The task is set for ZrTaCo4Si4 (Cmmm). At which biaxial strain in the (001) plane does its volume per atom come to 12.83 Å³, within 0.03 Å³? Calculations with HSE06 in the unnamed plane-wave code are used to answer this. Only the settings -1.6, -0.8, 0, +0.8 and +1.6 % are available for runs.

The starting point is 0 %. There, 12.69 Å³ is found. +1.6 % is chosen next. The reason is that the current value is too low and stretching a crystal usually gives it more volume. The run at +1.6 % gives 13.00 Å³. A straight line through the last two results points to about +0.72 %. The closest available setting, +0.8 %, gives 12.84 Å³. The target of 12.83 Å³ is therefore reached within the tolerance. The search stops here.

The table below lists each run from the text above. The order is that in which the runs were made.

| strain (%) | volume per atom (Å³) |
|---|---|
| 0 | 12.69 |
| 1.6 | 13.00 |
| 0.8 | 12.84 |